The goal is a bulk modulus of 82 GPa, with a tolerance of 8 GPa. We go through 12 crystals of space group Cmmm one at a time and calculate the bulk modulus with PET-MAD-S 1.6 in UPET 0.3.1.

For each candidate, earlier calculations supply the volume per atom, shown in the table that follows.

| candidate | volume per atom (Å³) |
|---|---|
| CrW2O9 | 14.183 |
| ZnPb3Te4 | 32.164 |
| WMoS2O2 | 14.417 |
| W2MoO9 | 14.898 |
| SnSiO4 | 9.875 |
| Zr2NbRuN4 | 11.190 |
| W2MoSe9 | 31.463 |
| W2MoS9 | 27.259 |
| Sc2BiF9 | 18.752 |
| TiTa5C6 | 10.957 |
| TaNb3W4 | 16.992 |
| Tl4Br3Cl | 31.225 |

Among crystals of space group Cmmm, a larger volume per atom mostly goes with a lower bulk modulus, according to earlier results. The search uses this to choose among the candidates.

We start with CrW2O9, which gives 170 GPa. The result lies above the target. We move to a larger volume per atom and take Sc2BiF9 (18.752 Å³), which yields 81 GPa. This result meets the target: Sc2BiF9 gives 81 GPa, found after two runs.